At which strain along [001] under uniaxial stress does the Fermi velocity of FeNi (P4/mmm) come to 5.045 ×10⁵ m/s, within 0.006 ×10⁵ m/s? The following runs with r2SCAN in GPAW settle this. We did not relax the structures with the same method: that step was done with PBE. Runs are limited to -0.75, 0, +0.75 and +1.5 %, and no other setting can be chosen.

A first run at 0 % yields 4.945 ×10⁵ m/s. Since the result is too low and a single point says nothing about the direction, we add a run at +0.75 %, which gives 4.995 ×10⁵ m/s. The linear estimate from the last two runs is about +1.50 %, so the next run is at +1.5 %, the nearest available setting. It gives 5.042 ×10⁵ m/s. The result is within the tolerance, which ends the search.